Search among crystals that contain zinc for a target minimum direct gap

Which of 12 crystals that contain zinc has a minimum direct gap of 2.625 eV, within 0.100 eV? Candidates are calculated one after another with HSE06 in VASP. Relaxation of the crystal structures had been carried out with PBEsol in advance. Known values of the mean atomic mass for all candidates are as follows.

```
candidate    structure  mean atomic mass (u)
ZnCdF4            Cmmm                  42.3
Zn2CdS3           P3m1                  56.6
Zn2CdHgS4         P3m1                  71.5
Mg3ZnSn2O8        R-3m                  36.0
Zr4Zn3SnO12       Im-3                  43.6
ZnSiO3              Cm                  28.3
Zn3SeS2           P3m1                  56.5
Zn4CdS5          I-4m2                  53.4
ZnS           P6_3/mmc                  48.7
ZnWO4             P2/c                  52.2
Zn5PbS6           P3m1                  60.5
Zn2Al3GaO8        R-3m                  29.2
```

In choosing among the candidates, use is made of the observation that, for crystals that contain zinc, a higher mean atomic mass mostly goes with a smaller minimum direct gap. For Zr4Zn3SnO12, the first candidate, the minimum direct gap comes out as 4.788 eV. Since the value is too high, Zn2CdHgS4 is calculated next for its higher mean atomic mass of 71.5 u. The result is 1.826 eV. A linear estimate from the last two results places the target near a mean atomic mass of 64.0 u. The closest remaining candidate, Zn5PbS6 at 60.5 u, yields 1.811 eV. The value for Zn5PbS6 departs from the target despite the rule of thumb, indicating that the mean atomic mass is not decisive by itself. The search proceeds. Since the value is too low, ZnWO4 is calculated next for its lower mean atomic mass of 52.2 u. The result is 4.355 eV. From a straight line through the two latest results, a mean atomic mass of about 57.8 u is expected. Of the remaining crystals, Zn2CdS3 (56.6 u) is nearest, giving 2.677 eV. The search among the crystals ends here, since this one fulfils the condition.